Search for GaInS3 (C2/m): at what biaxial strain in the (100) plane is the band gap equal to 0.848 eV, within 0.020 eV? Each run is a PBE calculation in VASP. Runs are available only at -2, -1, 0, +1 and +2 %.

The search starts at −1 %. The result is 0.688 eV. The result is too low. One point does not give a direction. So the next run is at +1 %, giving 0.536 eV. A straight line through the two latest runs meets the target at about −3.1 %. At −2 %, the nearest setting, the run gives 0.835 eV. That is close enough to 0.848 eV. Search done after three runs.